### Finding the right biaxial strain in its plane for a target band gap of InS (single layer)

For InS (single layer), which biaxial strain in its plane brings the band gap to 2.79 eV, give or take 0.02 eV? We find out by running HSE06 in VASP 6.6.1. The crystal structures had been relaxed beforehand, using PBEsol. In this set of calculations, runs are possible at 0, +0.8, +1.6 and +2.4 % and nowhere in between.

Starting at +1.6 %, we obtain 2.63 eV. Too low so far. A second run at +2.4 %, to learn the direction, gives 2.48 eV. A straight line through the last two runs reaches the target at about +0.75 %. The nearest available setting is +0.8 %, and it gives 2.78 eV. This is within the tolerance, and no further runs are needed.